The question addressed here was at which shear strain between [110] and [001] the minimum direct gap of BeTe (zinc blende) would equal 3.09 eV to within 0.04 eV. It was answered with PBEsol calculations in Quantum ESPRESSO. The grid of settings comprised 0, +2.25, +4.5 and +6.75 % only.

The first run, at 0 %, gave 3.59 eV. A value that was too high came from the first run, which used an extreme setting. The remaining settings all lay on one side, so +4.5 % was taken next, with a result of 3.07 eV. This agreed with the target of 3.09 eV within the tolerance, and no more runs were needed after two runs. Interpolation between the runs placed exactly 3.09 eV at about +4.33 %.